## Searching crystals that contain cadmium for a wanted longitudinal speed of sound

Problem: which of 9 crystals that contain cadmium has a longitudinal speed of sound of 4.056 km/s, within 0.090 km/s? The longitudinal speed of sound is calculated with PBEsol in VASP, one candidate at a time. Known mean nearest-neighbour distances of the candidates, from earlier calculations, are listed below.

```
candidate           mean nearest-neighbour distance (Å)
V2Cd2O7 (Fd-3m)                                   1.938
Be5CdSe6 (P3m1)                                   2.252
MgCd3Se2S2 (R3m)                                  2.547
MgCd3O4 (Pm-3m)                                   2.313
CdPb3Te2Se2 (R3m)                                 3.026
Zn3CdO4 (R3m)                                     1.986
GaInCdS4 (P222)                                   2.351
CdCu (P4/mmm)                                     2.719
Zn2Cd4Te5Se (Pmm2)                                2.687
```

To choose the next candidate, use the trend seen earlier for crystals that contain cadmium: those with a larger mean nearest-neighbour distance mostly have a lower longitudinal speed of sound. Candidate one, CdCu, has a longitudinal speed of sound of 3.931 km/s. Too low. Next is Zn2Cd4Te5Se, chosen for its smaller mean nearest-neighbour distance of 2.687 Å, and it gives 3.444 km/s. This is a step in the wrong direction: Zn2Cd4Te5Se does not follow the rule of thumb, showing that mean nearest-neighbour distance is not the only factor. The search continues. Since the value is too low, the search moves to a smaller mean nearest-neighbour distance. The choice is GaInCdS4 (2.351 Å), which gives 4.010 km/s. Since this result meets the target within the tolerance, this crystal is the answer.